Finding a crystal with a chosen effective hole mass among crystals that contain antimony

This search covers 13 crystals that contain antimony. The goal is an effective hole mass of 0.923 mₑ, within 0.030 mₑ. Candidates are calculated one at a time with WC in SIESTA.

We start from known values. The table shows the minimum direct gap of each candidate, taken from earlier calculations.

```
candidate,minimum direct gap (eV)
Cs2AgSbCl6 (Fm-3m),2.27
Al4SbP3 (Cm),0.68
TaFeSb (half-Heusler),1.45
Al4Sb3P (P-43m),0.91
Na4HgSb2 (R-3m),0.91
NaSbSeO (R3m),1.78
CaLiSb (P4/nmm),0.85
Al6SbAs5 (Cm),1.04
SbAsO4 (I4_1/a),2.04
Na3Sb (P6_3/mmc),0.45
NaAg2SbS4 (I-42m),0.59
InAlSb2 (I-42d),0.58
Al5Sb2P3 (R3m),0.59
```

For crystals that contain antimony, earlier results link two properties. A larger minimum direct gap mostly comes with a larger effective hole mass. We pick candidates with this in mind.

We start with CaLiSb. The result is 0.257 mₑ. Too low. We move to a larger minimum direct gap and choose SbAsO4 (2.04 eV). The result is 0.958 mₑ. A straight line through the last two results puts the target at a minimum direct gap of about 1.98 eV. Of the remaining candidates, NaSbSeO comes nearest, with 1.78 eV. It gives 1.146 mₑ. With NaSbSeO, the result moved in the wrong direction. The rule of thumb failed here. Other factors besides the minimum direct gap must matter. The search goes on. We are above the target. Next is TaFeSb, with a smaller minimum direct gap of 1.45 eV. Its result is 0.934 mₑ. This crystal meets the tolerance. The search ends after four runs.